The task is to pick out, among 10 crystals that contain tin, one with an effective hole mass of 1.3 mₑ, within 0.1 mₑ. Each candidate is calculated in turn with SCAN in VASP. The structures themselves were not optimized in this step but had already been relaxed with r2SCAN. What earlier calculations tell us about the band gap of the candidates is summarised in this table.

```
candidate            band gap (eV)
Mg2SnF6 (P-62m)                4.4
Si2Sn2SO7 (Cm)                 1.4
MgCdSn2P4 (I-4)                1.2
Ge3Sn9O16 (C222)               1.7
Si2Ge3SnC6 (Cm)                1.4
Na2SnAs2 (Ibam)                1.0
HfSiSn2O8 (C2/m)               3.1
GeSn3O8 (P312)                 2.8
Ti4PdPt3Sn4 (P-43m)            0.9
SiGe2SnO8 (Pmmn)               2.4
```

The choice is guided by a trend seen in earlier results for crystals that contain tin: those with a larger band gap mostly have a larger effective hole mass as well. The first candidate is MgCdSn2P4, and its effective hole mass comes out at 0.2 mₑ. Being too low, the result points towards a larger band gap, so SiGe2SnO8 is tried next. Its band gap is 2.4 eV, and it yields 1.4 mₑ. This result is close enough to the target of 1.3 mₑ, which makes this crystal the one sought.